# Solution: choosing the pressure that gives GaBPN (P3m1) its wanted minimum direct gap

The task is to find the pressure at which GaBPN (P3m1) has a minimum direct gap of 0.63 eV, within 0.02 eV. The runs use PBEsol in GPAW. Only the following settings are available: 0, 5, 10 and 15 GPa.

To begin, 0 GPa is tried, giving 0.39 eV.
Result of the first run: too low, at an extreme setting. That leaves the settings on one side only. Next: 5 GPa, which gives 0.49 eV.
Drawing a straight line through the last two results puts the target at about 12.0 GPa, so 10 GPa is run next and gives 0.58 eV.
A straight line through the last two runs reaches the target at about 12.8 GPa. The nearest available setting is 15 GPa, which gives 0.66 eV.
As the target of 0.63 eV sits between the results of the neighbouring settings 10 GPa and 15 GPa and neither is within the tolerance, no setting fits. 15 GPa is the closer of the two, at 0.66 eV. Drawing a straight line between the two results, the target would be met at about 13.1 GPa.

Below is a summary of all runs, kept in the order in which they were performed.

```
pressure (GPa)  minimum direct gap (eV)
0                                  0.39
5                                  0.49
10                                 0.58
15                                 0.66
```